Which of these 11 crystals that contain tellurium reaches a formation energy of -0.360 eV/atom within 0.030 eV/atom? Running them in turn with PET-OMat-S+D3(BJ) in UPET.

Known from earlier runs: the mean nearest-neighbour distance of each candidate. See the table.

| candidate | mean nearest-neighbour distance (Å) |
|---|---|
| Bi4TeSeS4 (Cm) | 2.8141 |
| Mg5PbTe2Se4 (Cm) | 2.6225 |
| Bi4TeSe2S3 (Cm) | 2.8509 |
| CaYScTe2Se2 (P2/m) | 2.7937 |
| ScSb3Te4Se2 (R3m) | 2.8984 |
| InBiTe3 (R3m) | 3.0155 |
| Ga6In6Te5SeS6 (P31m) | 2.5894 |
| Sb2TeSeS (Pm) | 2.8428 |
| Zn6Te2Se3S (P3m1) | 2.4548 |
| Mg5Te4Se (I-4) | 2.6753 |
| GaIn3TeSeS2 (P3m1) | 2.6025 |

We pick using a trend seen before in crystals that contain tellurium. Those with a larger mean nearest-neighbour distance mostly have a higher formation energy. The trend is not assumed beyond crystals that contain tellurium. Run 1 is GaIn3TeSeS2. Its formation energy comes out at -0.490 eV/atom. This is below the target, so a crystal with a larger mean nearest-neighbour distance is next: Mg5Te4Se, with 2.6753 Å. It gives -0.886 eV/atom. Wrong direction with Mg5Te4Se, despite its mean nearest-neighbour distance. Keep searching. Under target, so larger mean nearest-neighbour distance next. Candidate Bi4TeSe2S3, mean nearest-neighbour distance 2.8509 Å. Result: -0.366 eV/atom. This is the crystal we were looking for. The search ends.